The biaxial strain in the (001) plane at which the density of Ta2O5 (C2/c) reaches 8.90 g/cm³ within 0.01 g/cm³ is sought. It is determined by PBEsol calculations with VASP 6.6.1. Only -1.5, -1, -0.5 and 0 % are supported as settings for new runs.

The first run, at 0 %, gives 8.74 g/cm³. It is known that stretching a crystal usually lowers its density. With the current value too low, -1 % was therefore chosen next, and 8.84 g/cm³ was obtained. Linear estimation from the last two runs gives about -1.60 %. The run is made at -1.5 %, the closest available, with the result 8.90 g/cm³. This is within the tolerance, and the search ends.